### Search over uniaxial strain along z for a wanted volume per atom of ScAl3 (Cu3Au type)

Calculations with PBE in the unnamed plane-wave code were used to find the uniaxial strain along z at which ScAl3 (Cu3Au type) has a volume per atom of 17.63 Å³, within 0.03 Å³. No runs can be made at settings other than 0, +0.6, +1.2, +1.8, +2.4 and +3 %.

A first run was made at 0 % and gave 17.31 Å³. Because the result so far was too low and stretching a crystal usually gives it more volume, +1.8 % was chosen next. It gave 17.63 Å³. The target of 17.63 Å³ is met within the tolerance, so no further runs were needed.